Here the task is to find, among 11 crystals that contain tantalum, a crystal with a maximum zone-centre phonon frequency without LO shift of 245.53 cm⁻¹, within 20.00 cm⁻¹. The maximum zone-centre phonon frequency without LO shift is calculated in VASP 6.6.1 with PBEsol, candidate by candidate. Previous calculations provide the volume per atom for all candidates.

```
candidate,structure,volume per atom (Å³)
TaVSi,P3m1,15.460
TaAlCuPt,F-43m,14.804
LuScTa2O8,P2,11.892
CaTaNO2,P4mm,13.064
TaRuGe2,Heusler,15.007
TaAlO4,P2/c,10.065
KTaSe3,cubic perovskite,25.739
TiTaNb2,P4mm,17.207
ScTaSn2O6,P4/mmm,13.147
TaNb2CN2,Amm2,10.837
LiTaO2,P6_3/mmc,9.429
```

Since earlier results for crystals that contain tantalum mostly pair a larger volume per atom with a lower maximum zone-centre phonon frequency without LO shift, the candidates are chosen accordingly. First, TaNb2CN2 is calculated. Its maximum zone-centre phonon frequency without LO shift comes out as 639.13 cm⁻¹. The result is too high. The next candidate therefore has a larger volume per atom: TiTaNb2, at 17.207 Å³, which gives 234.85 cm⁻¹. With this result the search is complete after two runs, and this crystal is the one sought.